At which biaxial strain in the (111) plane does the strain normal to the plane of CdO (rock salt) reach -1.60 %, within 0.20 %? Calculations with SevenNet-0 in SevenNet 0.13.0 answer this. The data set covers -1.5, -0.75, +0.75 and +1.5 % and no other settings.

At -1.5 %, the first run gives 1.57 %.
Because a crystal that is stretched in a plane usually gets thinner across it, a value that is too high calls for a move to -0.75 %. The run with -0.75 % gives 0.78 %.
By a straight line through the last two points, the target lies at about +1.51 %. Nearest setting: +1.5 %. Result: -1.57 %.
That is within the tolerance. In total the search took three runs.